Which of these 14 crystals of space group Pmn2_1 reaches a formation energy of -2.12 eV/atom, within 0.04 eV/atom? We find out by running rev-vdW-DF2 in Quantum ESPRESSO on one candidate after another.

Here are the candidates with their known mean atomic mass:

| candidate | mean atomic mass (u) |
|---|---|
| Mo2Te3Se | 109 |
| Sn2TeSe | 111 |
| ZnSnTe2 | 110 |
| SiSnSe2F2 | 57 |
| Sn2SeS | 87 |
| PbSe4S | 93 |
| SnPbTe2 | 145 |
| SnS | 75 |
| ZrWSe4 | 98 |
| SrSiS2F2 | 36 |
| ZnPbTe2 | 132 |
| WSnS4 | 72 |
| Ge2NF | 45 |
| GeSnSe2 | 87 |

Earlier results give a guide for crystals of space group Pmn2_1: when the mean atomic mass is higher, the formation energy is mostly higher as well.

The first candidate, ZrWSe4, comes out at -0.77 eV/atom. That is too high, so next we take a crystal with a lower mean atomic mass: SrSiS2F2, whose mean atomic mass is 36 u. It gives -2.10 eV/atom. This crystal meets the target, and we stop after two runs.